Finding a crystal with a given formation energy among crystals that contain tantalum

We searched 13 crystals that contain tantalum for one with a formation energy of -0.6054 eV/atom, within 0.1000 eV/atom. Each candidate was calculated in turn with PBEsol in VASP 6.6.1.

For each candidate, the table gives the known mean atomic mass.

| candidate | mean atomic mass (u) |
|---|---|
| TaNbRh6 (P4/mmm) | 111.41 |
| HfTa3Se8 (Pmmm) | 112.76 |
| TaRu (P4/mmm) | 141.01 |
| TaO2 (rutile) | 70.98 |
| Hf2TaVO8 (Cmm2) | 59.74 |
| TiTaC2 (P6_3mc) | 63.21 |
| Ta4NbVN6 (P-6) | 79.31 |
| Sc3Ta3AlGaN2 (Amm2) | 80.24 |
| SrTaP2Cl (Ima2) | 73.19 |
| TaPt (Pmma) | 188.01 |
| TiTa3C4 (Pm-3m) | 79.85 |
| Ta3SbSe10 (P4mm) | 103.88 |
| Ta5W (Cmmm) | 181.43 |

Among crystals that contain tantalum, a higher mean atomic mass mostly goes with a higher formation energy, according to earlier results. This trend guided the search.

The first candidate is TaO2. Its formation energy is -2.6816 eV/atom. To raise the result, we chose Ta5W, whose mean atomic mass is higher (181.43 u). This gives -0.0256 eV/atom. The result exceeds the target. TaRu, with its lower mean atomic mass of 141.01 u, gives -0.2849 eV/atom. The linear estimate for the mean atomic mass is 91.05 u. Among those left, Sc3Ta3AlGaN2 is closest, at 80.24 u. Its value is -0.8926 eV/atom. A linear estimate places the target near a mean atomic mass of 108.96 u. The closest remaining candidate is TaNbRh6, with 111.41 u, which gives -0.5838 eV/atom. This crystal meets the target of -0.6054 eV/atom, and the search ends.